Problem: at which biaxial strain in the (010) plane does the volume per atom of Al3CoNiCu (Pm) reach 12.05 Å³, within 0.01 Å³? We answer this with MACE-MPA-0 calculations in MACE. Calculations are available only at the following settings: -2.25, -1.5, -0.75 and 0 %.

At 0 %, the first result is 12.17 Å³. Physics tells us that stretching a crystal usually gives it more volume. With the current value too high, the search moves to -0.75 %, which gives 12.11 Å³.

A straight line through the last two runs reaches the target at about -1.50 %. The nearest available setting is -1.5 %, which gives 12.05 Å³. Here the result meets the target within the tolerance, and the search is complete after three runs.